For Cd5Te4Se (I-4), we look for the share of Cd replaced by Hg that gives a transverse speed of sound of 1.351 km/s within 0.020 km/s. Each run is a calculation with Stillinger-Weber in LAMMPS 22 Jul 2025. Calculations can be carried out only at the following settings: 20, 60, 80 and 100 %.

The first run, at 80 %, gives 1.458 km/s.

The result exceeds the target. With only one run, the direction is not yet known, so 60 % is tried next, giving 1.562 km/s.

The value moved away from the target. The search therefore turns to 100 %, on the other side, which gives 1.363 km/s.

The target of 1.351 km/s is reached at 100 %, with 1.363 km/s, after three runs in total.